Which of 12 crystals that contain silver has a formation energy of -1.44 eV/atom, within 0.07 eV/atom? To find out, we calculate the formation energy with r2SCAN in GPAW, one candidate at a time.

For each candidate we already know the mean atomic mass, as the following table shows.

```
candidate     structure  mean atomic mass (u)
InAgSe2          Pmn2_1                 95.16
AgMo               Pmma                101.91
Ag2GePbSe4         Ama2                101.43
TaInAg2O5          P4mm                 65.72
Li2AgBi           F-43m                 82.68
YAg3Br6           Fm-3m                 89.19
In2NiAgAu          P3m1                118.63
NiCu2Ag           I-4m2                 73.41
KMnAgCl6           P312                 46.07
Cs2InAgCl2F4     I4/mmm                 63.54
Cu3AgBr4          Pm-3m                 77.27
Cu3Ag3Sn2         P-6m2                 93.96
```

Our choice was guided by earlier results for crystals that contain silver, which show that those with a higher mean atomic mass mostly also have a higher formation energy.

We start with Li2AgBi. Its formation energy is -0.39 eV/atom. That lies above the target, so we move to Cs2InAgCl2F4, which has a lower mean atomic mass of 63.54 u. The calculation gives -2.27 eV/atom. Drawing a straight line through the last two results, we expect the target near a mean atomic mass of 71.99 u. The closest remaining candidate is NiCu2Ag (73.41 u), which yields 0.17 eV/atom. If the result changes linearly with the mean atomic mass through the last two points, the target lies at about 66.90 u. We therefore take TaInAg2O5, whose mean atomic mass of 65.72 u is the closest left, and get -1.47 eV/atom. This is the crystal we were looking for, so the search ends here after four runs.